**Setting the share of Ca replaced by Cd to obtain a given band gap for RbCaCl3 (cubic perovskite)**

The aim is to find the share of Ca replaced by Cd that brings the band gap of RbCaCl3 (cubic perovskite) to 6.2 eV within 0.1 eV. We calculate this with HSE06@PBE in GPAW. A relaxation with LDA provides the crystal structures used here. We compute this quantity only at 0, 25, 50, 75 and 100 %.

We start at 50 % and obtain 5.4 eV.

Being too low, this result needs a second run to indicate the direction. At 0 %, we obtain 6.5 eV.

Drawing a straight line through the two latest results places the target at about 14 %. At the nearest setting, 25 %, we find 6.2 eV.

The result meets the tolerance, and no further runs are needed.